**Identification among crystals of four elements of a crystal with a given minimum direct gap**

The aim is to identify, among 10 crystals of four elements, one whose minimum direct gap equals 1.5 eV within 0.1 eV. Each candidate is calculated separately in VASP 6.6.1 using PBEsol.

Earlier calculations provide the volume per atom for every candidate, as given in the following table.

\begin{tabular}{lrr}
\hline
candidate & structure & volume per atom (Å³) \\
\hline
YGaInN3 & P3m1 & 12.092 \\
SrLi2Nb2O7 & I4/mmm & 11.678 \\
Ca6SbPN2 & P4/mmm & 21.307 \\
GeSn4Te4Se & R3m & 29.144 \\
BaCaMg4P4 & P2/m & 22.928 \\
BaHfAl2O6 & I-42m & 10.690 \\
GaInSn2O6 & R3 & 12.643 \\
CaMg2AsP & P3m1 & 22.033 \\
HfAl2PbO6 & P4/mmm & 10.070 \\
Si2GePbO8 & C2/m & 9.637 \\
\hline
\end{tabular}

Earlier results for crystals of four elements show that those with a larger volume per atom mostly have a smaller minimum direct gap. This trend guides the choice of the next candidate.

The search begins with BaHfAl2O6, for which the calculated minimum direct gap is 3.4 eV. Too high, so BaCaMg4P4 is tried next, with a larger volume per atom of 22.928 Å³. Its result is 1.2 eV. Linear estimation from the two latest results points to a volume per atom near 21.259 Å³. The remaining candidate closest to this is Ca6SbPN2 (21.307 Å³), for which the result is 0.5 eV. The result for Ca6SbPN2 moved away from the target, contrary to the rule of thumb, which shows that the volume per atom alone does not decide the outcome. The search continues. With the value too low, GaInSn2O6 is chosen next for its smaller volume per atom of 12.643 Å³. The calculation returns 1.5 eV. This is close enough to the target of 1.5 eV, and the search concludes with this crystal after four runs.